### Searching crystals of space group R-3m that contain niobium for a target density of states near the Fermi level

The aim is to find, among 16 crystals of space group R-3m that contain niobium, one with a density of states near the Fermi level of 1.62 states/eV per atom to within 0.04 states/eV per atom. I compute the density of states near the Fermi level for one candidate at a time using PBE in VASP 6.6.1. From earlier calculations, I have the following values of mean nearest-neighbour distance for the candidates.

```
candidate	mean nearest-neighbour distance (Å)
TiNb	2.9365
HfNbN2	2.2295
NbW4	2.7643
Nb5CN4	2.2006
Ti2Nb2MoC5	2.1947
Zr2Nb2MoC5	2.2594
Hf2Nb2MoC5	2.2504
HfNb4C2N3	2.2199
NbW	2.8005
Nb2CO	2.2090
TiNbO4	2.1175
Ta4NbC5	2.2358
NbSiO4	1.9338
NbAl	2.8899
ZrNb3C4	2.2588
TaNb	2.9165
```

Earlier results for crystals of space group R-3m that contain niobium show that those with a larger mean nearest-neighbour distance mostly have a higher density of states near the Fermi level. I use this trend to guide the choice of the next candidate.

The first candidate is Ta4NbC5, for which I obtain 0.35 states/eV per atom. Since the value is too low, the next candidate should have a larger mean nearest-neighbour distance. I take TiNb (2.9365 Å), which yields 1.63 states/eV per atom. This crystal matches the target of 1.62 states/eV per atom within the tolerance, so it is the one I was looking for. The search took two runs.